# Worked exercise: searching crystals of space group Pm for a given minimum optical phonon frequency

Which of 10 crystals of space group Pm has a minimum optical phonon frequency of 147.34 cm⁻¹, within 4.00 cm⁻¹? The minimum optical phonon frequency is calculated with PET-OMat-S in UPET, one candidate at a time. The table below lists the bulk modulus for each candidate, taken from earlier calculations.

| candidate | bulk modulus (GPa) |
|---|---|
| Ag3Au2PdSn2 | 88.82 |
| Sc5Al3N8 | 207.25 |
| TiCo4Ni3Si4 | 193.77 |
| CuAg3Pd2Sn2 | 101.23 |
| Co9CuAg2 | 158.52 |
| HfNb3Si4 | 177.53 |
| Ga2In2As3N | 60.83 |
| Ta3NiSi4 | 176.45 |
| Co10NiRh5 | 125.47 |
| Ni8Si5Ge3 | 152.10 |

For crystals of space group Pm, earlier results suggest that the minimum optical phonon frequency tends to be higher when the bulk modulus is higher. We let this guide the search.

Our first choice is Co9CuAg2, which gives 64.74 cm⁻¹. Since the value is too low, we look for a higher bulk modulus. TiCo4Ni3Si4, at 193.77 GPa, gives 84.96 cm⁻¹. The value falls short, which points to a crystal with a higher bulk modulus. For Sc5Al3N8 (bulk modulus 207.25 GPa) the calculation yields 146.13 cm⁻¹. We have found the crystal we were looking for, which ends the search.